A crystal with a set band gap, sought among crystals that contain arsenic

Which of 17 crystals that contain arsenic has a band gap of 0.25 eV, to within 0.05 eV? To answer this, the band gap is calculated for one candidate at a time, with G0W0@PBE in VASP. The geometries were not relaxed with the method used here but beforehand with PBE.

For each candidate we already know the mean atomic mass, as listed below.

| candidate | structure | mean atomic mass (u) |
|---|---|---|
| Al2SbAs | Pmn2_1 | 63 |
| AlGa2As2P | Imm2 | 58 |
| LiZnAs | half-Heusler | 49 |
| Li6AsP | P-6m2 | 18 |
| Al2InAs2P | Imm2 | 58 |
| Al3SbAs2 | P3m1 | 59 |
| Zr2Fe2AsI | R3m | 83 |
| AlGa2As2P | P3m1 | 58 |
| Al2Ga2As3P | Fmm2 | 56 |
| AlGa3As2P2 | Cm | 56 |
| Ga4As3P | R3m | 67 |
| Al2Ga4As3P3 | Cm | 54 |
| AlGaAsP | Pmm2 | 51 |
| NaAsF6 | R-3 | 26 |
| GaIn2AsP2 | Imm2 | 73 |
| Al4As3P | P-43m | 45 |
| Ga3As2P | I-4m2 | 65 |

The choice is guided by earlier results for crystals that contain arsenic, in which those with a higher mean atomic mass mostly have a smaller band gap. The first candidate is Li6AsP, whose band gap comes out as 1.37 eV. As the result lies above the target, the next choice is NaAsF6, with a higher mean atomic mass of 26 u. It gives 9.44 eV. This goes against the rule of thumb: NaAsF6 lies further from the target than before. Mean atomic mass is therefore not all that matters, and we carry on. As the result lies above the target, the next choice is Zr2Fe2AsI, with a higher mean atomic mass of 83 u. It gives 0.24 eV. This is the crystal that was sought, so the search stops after three runs.